We sought the thickness of a film with (010) faces at which the electron affinity of Bi2O3 (P2_1/c) reaches 2.55 eV, within 0.04 eV. The electron affinity was calculated with rSCAN in VASP. The structures used here had been relaxed with PBEsol. Only 4, 8.1, 12.1 and 16.2 Å are available as settings for the runs.

The run at 16.2 Å gives 2.84 eV.

The result of the first run was too high. That run used a setting at the end of the range, so only one side was left to search. With 8.1 Å, the value was 2.57 eV. This meets the target within the tolerance. The search required two runs.